### Choosing the strain along [001] under uniaxial stress that gives Nb2O5 (Cmmm) its target density

Problem: at which strain along [001] under uniaxial stress does the density of Nb2O5 (Cmmm) reach 4.577 g/cm³, to within 0.006 g/cm³? This is answered by calculations with PET-OMAD-S in UPET. Only -1, 0, +1 and +2 % may be used as settings for the runs.

The first run, at +1 %, gives 4.541 g/cm³. At present the value is too low. It is known that stretching a crystal usually lowers its density, so the search moves to 0 %. This gives 4.580 g/cm³. The result agrees with the target of 4.577 g/cm³ within the tolerance, so no further runs are needed.